This search looked for a crystal among 12 crystals of three elements with an effective electron mass of 0.7 mₑ, within 0.1 mₑ. The effective electron mass was computed one candidate at a time, with PBEsol in GPAW. For each candidate, the minimum direct gap was known from earlier calculations. The values were as follows.

| candidate | structure | minimum direct gap (eV) |
|---|---|---|
| KGaF4 | I-4m2 | 4.9 |
| Si7GeC8 | P3m1 | 3.2 |
| YScO3 | P3m1 | 4.0 |
| Zn2SO | Cm | 1.2 |
| KTlBr2 | P-3m1 | 3.0 |
| AlGa5As6 | Cm | 0.6 |
| CsLiS | P6_3/mmc | 2.3 |
| Tl2BrF | P4/mmm | 1.2 |
| KGaS2 | I-42d | 2.5 |
| CsYSe2 | R-3m | 2.4 |
| Ca4Cl5F3 | P-43m | 5.1 |
| AlGa2As3 | Cm | 0.7 |

Since earlier results for crystals of three elements mostly paired a larger minimum direct gap with a larger effective electron mass, this was used to decide which candidate to try.

I started with AlGa2As3, which gave 0.1 mₑ. Since the result was below the target, I moved to a larger minimum direct gap and took Si7GeC8 (3.2 eV). This gave 0.4 mₑ. This was too low, so a crystal with a larger minimum direct gap was chosen next: KGaF4, whose minimum direct gap was 4.9 eV. It gave 0.7 mₑ. This crystal was therefore the one sought, found after three runs.